## Tuning the density of NbPb2BiO6 (Amm2) through the biaxial strain in the (010) plane

We look for the biaxial strain in the (010) plane that brings the density of NbPb2BiO6 (Amm2) to 8.11 g/cm³, with a tolerance of 0.01 g/cm³. The calculations use r2SCAN as implemented in the unnamed code. The calculations are limited to a fixed set of settings, namely -3, -2, -1 and 0 %.

The search begins at -1 %, with a result of 8.02 g/cm³. So far the value is too low. Since stretching a crystal usually lowers its density, the next run moves to the side that this points to, with -3 %, and gives 8.20 g/cm³. From a linear estimate based on the last two runs, the target lies at about -2.0 %. Running at -2 %, the nearest available setting, yields 8.11 g/cm³. That is within the tolerance, so the search stops here.